## Locating a crystal with a given mean nearest-neighbour distance among crystals of space group Pmm2

Among 9 crystals of space group Pmm2, which one has a mean nearest-neighbour distance of 2.438 Å, to within 0.006 Å? Each candidate is calculated in turn with GFN1-xTB, using tblite. The table below lists the mean atomic mass of each candidate, which is already known.

```
candidate,mean atomic mass (u)
Si6SnC5,29
ZrW3Se8,106
W2SeS3,90
Al6SbP5,37
Al3Ga3AsP5,43
Si3GeSn4,79
Al3InP4,40
Al4SbAsP2,46
Ga8SbAs6P,73
```

Earlier results for crystals of space group Pmm2 show that those with a higher mean atomic mass mostly have a larger mean nearest-neighbour distance, and we use this to guide the choice.

For ZrW3Se8, the first candidate, the calculated mean nearest-neighbour distance is 2.549 Å.

The result is above the target, so we move to a crystal with a lower mean atomic mass. We choose W2SeS3 (90 u), which gives 2.434 Å.

That is within the tolerance, so the search ends here after two runs.